The search covers 15 crystals that contain gallium. Its aim is an effective hole mass of 0.190 mₑ, within 0.009 mₑ. Each step is one calculation with PBE+D3(BJ) in GPAW 26.7.0.

Earlier calculations provide the minimum direct gap for all candidates. The table gives them.

```
candidate      structure  minimum direct gap (eV)
Ga6TeSe3S2          P321                     1.02
GaS               P6_3mc                     1.57
Ga5InSe6              Cm                     0.66
Ga7InSe4S4            Cm                     1.04
Ga2InSe2S             Cm                     0.80
Al2Ga2AsP3            Pm                     1.40
Li5GaTeN2         P4/mmm                     0.68
Ga6In6TeSe9S2       P31m                     0.57
Ga4Te2SeS             Pm                     0.60
GaSe               P-6m2                     0.79
GaInSe2           Pmn2_1                     0.48
Ga6In2Se5S3         P3m1                     0.78
AlGa2As3            P3m1                     0.75
Ga8Te2Se5S            Pm                     0.59
Ga2In2TeS3            Cm                     0.71
```

Earlier results for crystals that contain gallium show a trend. Those with a larger minimum direct gap mostly have a larger effective hole mass. This guides the choice of candidate. For Li5GaTeN2, the first candidate, the effective hole mass is 0.607 mₑ. This is above the target. The next candidate should have a smaller minimum direct gap. The choice is GaInSe2 (0.48 eV), which gives 0.154 mₑ. The last two results, joined by a straight line, suggest a minimum direct gap of about 0.50 eV. Among those left, Ga6In6TeSe9S2 (0.57 eV) is closest, and it gives 0.191 mₑ. This result meets the target of 0.190 mₑ. The search ends with this crystal.